To find which of 12 crystals of space group Cm that contain sulfur reaches a density of 2.76 g/cm³ (within 0.20 g/cm³), candidates were run one by one with r2SCAN in VASP.

Listed below is the mean atomic mass of each candidate, known in advance.

| candidate | mean atomic mass (u) |
|---|---|
| MgTiS3 | 33.7 |
| Mg2SeS | 39.9 |
| ZnCd3TeSe2S | 90.0 |
| Hf2Pt2SeS7 | 87.5 |
| La4SeS3O4 | 66.2 |
| MgZnCd2S4 | 55.3 |
| Cu3SbTe3S | 90.9 |
| KPH2SO3 | 19.0 |
| Pb6Te3SeS2 | 147.4 |
| Hf5Se3S | 129.0 |
| NaGaHg2Se3S | 95.4 |
| Zn4TeSe2S | 72.4 |

Guided by earlier results for crystals of space group Cm that contain sulfur, where a higher mean atomic mass mostly came with a higher density, the search picks candidates accordingly.

The first candidate is Zn4TeSe2S, and its density comes out as 5.17 g/cm³.

The value is above target. A lower mean atomic mass should help, so MgTiS3 (mean atomic mass 33.7 u) was run next and gives 2.79 g/cm³.

Target of 2.76 g/cm³ met. This crystal is the one the search was after.